16 crystals of three elements are candidates. Goal: mean nearest-neighbour distance 2.6295 Å within 0.0300 Å. The mean nearest-neighbour distance of each is computed in turn with PET-OMAD-S in UPET.

Candidates and their known mean atomic mass:

```
candidate  structure  mean atomic mass (u)
WSiGe             Pm                  94.9
SrCd2Si2       P-3m1                  73.7
SiGe6Sn5        P31m                  88.1
YIn4N5          Immm                  61.8
TaGeC2        P6_3mc                  69.4
In4AsP3        I-42m                  78.4
BaSrCa8         P4/m                  54.6
InOF            R-3m                  49.9
YHf2B6          R-3m                  56.7
NbSiN2      I4_1/amd                  37.3
K2HfF6          C2/c                  41.2
CrWO6         P4/mbm                  41.5
Ga4SbAs3       I-42m                  78.2
Zr4PN3         Pm-3m                  54.7
CaZn2Ge2      P4/nmm                  63.2
ZrHfN2      I4_1/amd                  74.4
```

Guide for the choice: in earlier results on crystals of three elements, those with a higher mean atomic mass mostly had a larger mean nearest-neighbour distance.

First candidate: Ga4SbAs3. Its mean nearest-neighbour distance is 2.4778 Å. The value is too low. SiGe6Sn5, with a higher mean atomic mass of 88.1 u, comes next and gives 2.5389 Å. Below target. WSiGe, whose mean atomic mass is higher at 94.9 u, gives 2.6170 Å. This crystal satisfies the search for 2.6295 Å. Total: three runs.